HSE06 calculations in VASP 6.6.1, one candidate at a time, are used to find which of 12 crystals of space group P4_2/nmc reaches a band gap of 1.27 eV within 0.30 eV. The calculations use structures previously relaxed with PBEsol. Already known for all candidates is the mean atomic mass, shown below.

| candidate | mean atomic mass (u) |
|---|---|
| Ca4OF6 | 26.4 |
| NaBH4 | 6.3 |
| Zn3P2 | 51.6 |
| ZrO2 | 41.1 |
| Mg4OF6 | 20.7 |
| CsScCl4 | 53.3 |
| ZrS2 | 51.8 |
| ZrSe2 | 83.1 |
| Cd3P2 | 79.8 |
| CsInCl4 | 64.9 |
| Cu3P2 | 50.5 |
| Hg3P2 | 132.7 |

Earlier results show that crystals of space group P4_2/nmc with a higher mean atomic mass mostly have a smaller band gap. The selection follows this trend.

We start with Ca4OF6, whose band gap comes out as 6.52 eV.

Since the value lies above the target, we turn to ZrSe2, whose mean atomic mass is higher at 83.1 u. It gives 1.18 eV.

This crystal fulfils the requirement, and the search is complete after two runs.